## Finding the biaxial strain in the (0001) plane that gives SrAlGeH (P3m1) a chosen Young's modulus

We seek the biaxial strain in the (0001) plane at which SrAlGeH (P3m1) has a Young's modulus of 104 GPa, to within 1 GPa. The answer comes from PBEsol calculations run in Quantum ESPRESSO. The accessible settings are limited to -1, 0, +1 and +2 %.

At 0 %, the first calculation gives 100 GPa. The value so far falls short of the target. To find the direction, a second run is made at -1 %, which gives 103 GPa. This lies within the tolerance of the target, and the search ends.